Calculations with MACE-MPA-0 in MACE 0.3.16 are used to determine the pressure at which the change in volume per atom of TiRu (CsCl type) equals -2.38 %, within a tolerance of 0.09 %. Runs are available at 1.5, 3, 4.5 and 6 GPa and at no other settings.

At 1.5 GPa, the calculation yields -0.63 %. An initial value above the target, obtained at the limit of the range, left settings on only one side to try. Next was 3 GPa: -1.24 %. According to a straight line through the last two points, the target lies at roughly 5.8 GPa. At 6 GPa, the nearest available setting, the value is -2.37 %. With this value the target of -2.38 % is met within the tolerance, and the search is finished.